**Ge3Sn (P-6m2): finding the biaxial strain in the (0001) plane that gives the wanted density**

To find the biaxial strain in the (0001) plane at which the density of Ge3Sn (P-6m2) comes to 5.513 g/cm³, give or take 0.020 g/cm³, I did a series of r2SCAN runs in VASP 6.6.1. The only settings available for runs are -2, -1, 0, +1 and +2 %.

The first run, at 0 %, gives 5.413 g/cm³. The result so far is too low. Since stretching a crystal usually lowers its density, I moved to -1 %, which gives 5.502 g/cm³. This meets the target of 5.513 g/cm³ within the tolerance, and I stopped after two runs.